Screening crystals that contain gallium for a required band gap

This search covers 9 crystals that contain gallium. The goal is a band gap of 0.7 eV within 0.1 eV, and candidates are calculated one after another using PBEsol+D3 in GPAW 26.7.0. Keep in mind that the geometries come from an earlier relaxation with PBE+D3(BJ). We already have the mean atomic mass for all candidates, as listed here.

| candidate | structure | mean atomic mass (u) |
|---|---|---|
| GaTe | P-6m2 | 98.66 |
| GaSe | P-6m2 | 74.35 |
| Ga3SeS2 | C2/m | 58.71 |
| GaS | P6_3/mmc | 50.89 |
| GaTlTeSe | P3m1 | 120.17 |
| GaTlS2 | P-6m2 | 84.56 |
| GaSbTeSe2 | R3m | 95.41 |
| GaInSe2 | P3m1 | 85.62 |
| GaS | P-6m2 | 50.89 |

Earlier results for crystals that contain gallium show that those with a higher mean atomic mass mostly have a smaller band gap. We use this to guide the choice of the next candidate.

The calculation for GaSbTeSe2, our first candidate, returns 0.0 eV. The result falls short, so we pick GaSe, with a lower mean atomic mass of 74.35 u. Its result is 0.7 eV. That result is within the tolerance, so this crystal is the one sought.